Calculations with PBEsol in VASP tell us at which share of Al replaced by In the band gap of Al2O3 (R-3c) equals 6.0 eV within 0.2 eV. Only the settings 0, 25, 50, 75 and 100 % are available for a run, and the search stays within them.

A first run at 25 % returns 3.6 eV. We need a second point, because the value is too low and one run does not show the way. At 75 % we get 1.7 eV. The direction is wrong, so we switch sides and calculate at 0 %. The result is 6.0 eV. That is close enough to the target of 6.0 eV, and the search ends here.

All runs from the steps above appear in the table below, in the sequence in which they take place.

| share replaced (%) | band gap (eV) |
|---|---|
| 25 | 3.6 |
| 75 | 1.7 |
| 0 | 6.0 |